This search determines the pressure that gives LaCuNCl (R3m) a lattice parameter c of 19.9933 Å within 0.0200 Å. Each run is a PBE calculation in VASP 6.6.1. No runs can be made at settings other than 0, 1.5, 3 and 6 GPa.

The first run, at 0 GPa, gives 20.1914 Å.

The next run uses 1.5 GPa and gives 20.0861 Å. It was chosen because the value so far is too high and pressure usually shortens the lattice parameters.

From a straight line through the two latest points, the target lies at about 2.8 GPa. At 3 GPa, the nearest setting, the result is 19.9978 Å.

The result lies close enough to the target of 19.9933 Å, so no further run is needed.